Searching sheets that contain tungsten for a target ionisation energy

The question here is which of 8 sheets that contain tungsten has an ionisation energy of 5.87 eV, within 0.04 eV, with the ionisation energy calculated for one candidate at a time at the PW91 level in GPAW 26.7.0. Earlier calculations provide the mean nearest-neighbour distance for every candidate, as summarised below.

```
candidate  mean nearest-neighbour distance (Å)
W3MoSe8                                  2.546
W3MoO8                                   2.041
W3MoS8                                   2.418
WS2                                      2.420
W3MoTe8                                  2.734
WMoSe4                                   2.555
WSe2                                     2.548
WTe2                                     2.737
```

Among sheets that contain tungsten, earlier results indicate that a larger mean nearest-neighbour distance mostly goes together with a lower ionisation energy, which served as a guide in selecting the next candidate.

Beginning with WMoSe4, one obtains an ionisation energy of 5.13 eV.

Because the last value is too low, W3MoS8 is chosen next for its smaller mean nearest-neighbour distance of 2.418 Å, yielding 5.85 eV.

The crystal thus satisfies the requirement, and the search concluded after two runs.